Searching crystals that contain platinum for a given net spin moment per atom

Exercise: which of 11 crystals that contain platinum has a net spin moment per atom of 2.24 μB, within 0.06 μB? The net spin moment per atom is calculated with revPBE in FLEUR, one candidate at a time. The structures had been relaxed beforehand with a different method, PBE.

Start from density of states near the Fermi level, known for each candidate from earlier calculations.

```
candidate     structure  DOS within 0.2 eV of the Fermi level (states/eV per atom)
CoNiPt2            Cmmm                                                      1.252
FeNiPt2            Pmmm                                                      1.037
NiPdPt2            Pmmm                                                      1.516
ErPtBi     half-Heusler                                                      5.903
Ni3Pt        Cu3Au type                                                      1.587
Co2NiPt          I4/mmm                                                      1.093
Mn2PdPt          P4/mmm                                                      0.517
NiPt2          fluorite                                                      1.226
Fe3Pt        Cu3Au type                                                      1.095
Fe2Ni3Pt3          Cmmm                                                      0.781
NdPt5            P6/mmm                                                      3.396
```

Earlier results for crystals that contain platinum show that a higher density of states near the Fermi level mostly goes with a smaller net spin moment per atom. This guides the choice.

1. Calculating Ni3Pt first yields a net spin moment per atom of 0.64 μB.
2. This is too low, so a crystal with a lower density of states near the Fermi level comes next: Mn2PdPt, with a density of states near the Fermi level of 0.517 states/eV per atom. It gives 2.25 μB.

This is the crystal sought, found after two runs.